Finding the biaxial strain in the (100) plane at which SrRuO3 (Pnma) reaches a target in-plane stress

At what biaxial strain in the (100) plane does SrRuO3 (Pnma) reach an in-plane stress of 3.1 GPa, within 0.6 GPa? Calculations with PET-OMat-S in UPET can answer that, as follows. Of all the settings one might want, only -2.4, -1.2, +1.2 and +2.4 % can actually be computed.

A first run at -1.2 % comes out at -3.1 GPa. Here it helps to recall that more stretching needs more tensile stress. The value is currently too low, so the next run uses +1.2 % and gives 3.1 GPa. That is within tolerance of the target, so the search stops here.